For InPbTe (R-3m), the pressure is changed until the volume per atom is 34.946 Å³, within 0.300 Å³. All runs are done with rev-vdW-DF2 in VASP 6.6.1. Only the values 0, 1.5, 3, 4.5 and 6 GPa can be sampled in the calculations.

The first run, at 1.5 GPa, gives 36.309 Å³.
The last value was too high. It is known that pressure lowers the volume per atom. This points to 3 GPa as the next setting. The run gave 34.808 Å³.
This value is close enough to the target. The search is complete after two runs.